This search concerned the share of F replaced by H needed for Mg3CdF8 (Cmmm) to reach a formation energy of -3.2337 eV/atom, within 0.2000 eV/atom. The formation energy was calculated with PBEsol, using Quantum ESPRESSO. Runs were possible at 0, 25, 62.5, 75 and 100 % and at no intermediate or further settings.

A first run was made at 100 % and gave -0.0886 eV/atom. At the outermost setting the value was too high. This left the settings on one side only, and of these 62.5 % was taken next. It gave -1.2824 eV/atom. A linear estimate from the last two runs put the target at about 1 %, so the next run was made at the nearest available setting, 0 %. It gave -3.1735 eV/atom. The result lay within the tolerance of the target, so the search for -3.2337 eV/atom was complete after three runs.